Aim: to find which of 11 films with (100) faces has a minimum direct gap of 3.62 eV, within 0.10 eV. The minimum direct gap is calculated with PBE in VASP, one candidate at a time.

Earlier calculations give the following values of mean nearest-neighbour distance for the candidates.

```
candidate,crystal structure,film,mean nearest-neighbour distance (Å)
Ga2InAsP2(100),Imm2,4.0 Å,2.378
CdHg4S5(100),I-4m2,4.2 Å,2.495
NaZnSb(100),–,"9 Å, Zn at the surface",2.852
AlGa4Sb5(100),Imm2,4.4 Å,2.644
ZrTiO4(100),P-42_1m,4.8 Å,1.872
HfO2(100),I4_1/amd,6.0 Å,1.989
TiO2(100),rutile,11.6 Å,1.888
ZrO2(100),P4_2/nmc,3.6 Å,1.998
Al3As2N(100),I-4m2,3.8 Å,2.135
SnO2(100),I-4,10.0 Å,1.974
LaLuS3(100),P2_1/m,20.6 Å,2.708
```

For films with (100) faces, previous results show that the minimum direct gap is mostly smaller where the mean nearest-neighbour distance is larger. The next candidate is chosen with this in mind.

1. TiO2(100) is calculated first, giving a minimum direct gap of 2.03 eV.
2. Too low. Moving to a smaller mean nearest-neighbour distance, the search takes ZrTiO4(100), whose mean nearest-neighbour distance is 1.872 Å, and obtains 3.58 eV.

The result matches the target of 3.62 eV, so this crystal is the one looked for, found after two runs.